**Searching among crystals of space group Cm that contain sulfur for a target formation energy**

Among 8 crystals of space group Cm that contain sulfur, we look for a formation energy of −0.3240 eV/atom, allowing a tolerance of 0.0200 eV/atom. The formation energy is computed with PBE in the unnamed plane-wave code, one candidate at a time. The table below lists the volume per atom of the candidates, as obtained in earlier calculations.

```
candidate,volume per atom (Å³)
MgCd5S6,25.5
MgZn5S6,20.7
Tl3AsSe2S,31.1
Zn7HgSe2S6,21.8
Na4SiGeS6,25.2
Ti4SN4O,17.1
Sn4Te2SeS5,27.6
MgHg5S6,26.2
```

For crystals of space group Cm that contain sulfur, earlier results indicate that the formation energy is mostly higher when the volume per atom is larger. The search makes use of this.

Starting with Na4SiGeS6, we obtain a formation energy of −0.9256 eV/atom.

This is too low, so a crystal with a larger volume per atom comes next: Tl3AsSe2S, whose volume per atom is 31.1 Å³. It gives −0.3173 eV/atom.

This value agrees with the target of −0.3240 eV/atom within the tolerance, so this crystal is the one looked for.